**Finding the biaxial strain in the (001) plane that gives SiO2 (C222_1) the wanted in-plane stress**

At which biaxial strain in the (001) plane does the in-plane stress of SiO2 (C222_1) reach −0.66 GPa, within 0.10 GPa? We answer this with Tersoff calculations in LAMMPS. We pick the answer from -1, -0.5, +0.5 and +1 %, because those are the only settings we can run.

The first run, at −1 %, gives −1.42 GPa. The current value is too low. Physics tells us that more stretching needs more tensile stress. On that basis we pick +0.5 % next and get 0.72 GPa. A straight line through the last two runs reaches the target at about −0.47 %. The nearest available setting is −0.5 %, which gives −0.71 GPa. That is close enough to the target of −0.66 GPa, and the search ends.